This entry records a search for the pressure that brings the density of states near the Fermi level of SrFe2As2 (I4/mmm) to 0.53 states/eV per atom, with a tolerance of 0.01 states/eV per atom. Each run uses PBEsol in VASP. Results can only be obtained for 0, 2.5, 5 and 10 GPa.

Starting at 10 GPa, the result is 0.45 states/eV per atom. With the first result too low at an end of the range, only one side of the settings was left to try. Setting 5 GPa came next and yielded 0.48 states/eV per atom. The last step went the right way but not far enough, so the next run is at 2.5 GPa. It gives 0.53 states/eV per atom. This lies within the tolerance, so the search ends here.